The share of In replaced by Al at which SrInSn (P6_3/mmc) attains a specified lattice parameter a

For SrInSn (P6_3/mmc), the question is which share of In replaced by Al yields a lattice parameter a of 4.6059 Å, within 0.0100 Å. The answer is sought through r2SCAN calculations performed with VASP. Results can be obtained at 0, 25, 50, 75 and 100 %. Intermediate or additional settings are not available.

A first calculation is made at 50 %, with the result 4.7165 Å. A second run is needed to find the direction, the first value being too high. It is made at 25 % and gives 4.7671 Å.

Since the previous step was in the wrong direction, the search turns to 75 %. The result is 4.6641 Å. Moving further in the same direction, the next run is made at 100 %, with the result 4.6100 Å. With this result inside the tolerance, the search stops.

The table below lists all runs described above, in the order in which they were carried out.

| share replaced (%) | a (Å) |
|---|---|
| 50 | 4.7165 |
| 25 | 4.7671 |
| 75 | 4.6641 |
| 100 | 4.6100 |